# Adjustment of pressure to reach a target volume per atom in MoC (P6_3/mmc)

To establish the pressure that gives MoC (P6_3/mmc) a volume per atom of 9.994 Å³, within 0.010 Å³, a series of HSE06 calculations is run in the unnamed code. Calculations are available only at 0, 4, 8 and 12 GPa.

The search begins at 0 GPa, where the result is 10.194 Å³. The value obtained so far is too high. Since pressure lowers the volume per atom, the next setting is 8 GPa, which gives 9.991 Å³. This lies within the tolerance, and no further runs are required. By interpolation between the runs, the exact target of 9.994 Å³ would correspond to about 7.88 GPa.